Target: an ionisation energy of 5.802 eV for SnO (P4/nmm), within 0.070 eV. Setting: number of layers. Method: r2SCAN+rVV10 in VASP 6.6.1. All geometries had been optimized with rev-vdW-DF2 before this work. Calculations are available only at 1, 2, 3 and 5 layers.

We start at 2 layers. This gives 4.780 eV.

This falls short of the target. A single run gives no direction. At 5 layers, the result is 4.365 eV.

The last step went the wrong way. The next run, at 1 layer, lies on the other side. It gives 5.755 eV.

This is within the tolerance of the target, so the search stops.